Search among crystals of space group C2/m for a specified band gap

Among 15 crystals of space group C2/m, the one with a band gap of 3.920 eV, within 0.200 eV, was sought. The band gap was calculated for one candidate at a time with r2SCAN in VASP. The crystal structures had previously been relaxed with PBEsol. Each candidate's mean atomic mass, known beforehand, is shown below.

```
candidate  mean atomic mass (u)
Al4Pt3                       99
Hf4TiO10                     61
Zr3HfO8                      48
Nb2O5                        38
Sr2MgTeO6                    42
ZrHfO4                       56
NiPd                         83
Al2O3                        20
Sc5AlN6                      28
Ga2HgSe2                    100
Ta2WMo2                     148
CoNi2Cu                      60
ZrTiN2                       42
AlGa                         48
BaNi2As2                     81
```

Earlier results for crystals of space group C2/m show that those with a higher mean atomic mass mostly have a smaller band gap. This relation was used to guide the choice of candidates.

The calculation for Ga2HgSe2, taken first, gave 1.499 eV.

As the value fell short of the target, ZrHfO4, whose mean atomic mass is lower at 56 u, was calculated next and gave 4.051 eV.

The search was accordingly concluded, this crystal being the one that was looked for.